The question for YAlO3 (Pnma) is this: at which strain along [001] under uniaxial stress does its mean nearest-neighbour distance come to 1.9801 Å, within 0.0009 Å? Calculations with PET-OMat-S in UPET will tell us. The only settings at which we can run the calculation are -2, -1, 0, +1 and +2 %.

At +2 %, the first calculation gives a value of 1.9976 Å. We know that stretching a crystal usually moves its atoms apart. With the current value too high, this points us toward +1 %, and the run there gives 1.9933 Å. A linear estimate from the last two runs places the target near −2.1 %. The nearest setting we can use is −2 %, and there the calculation gives 1.9795 Å. That falls within the tolerance, so no further runs are needed, and the search is complete after three runs.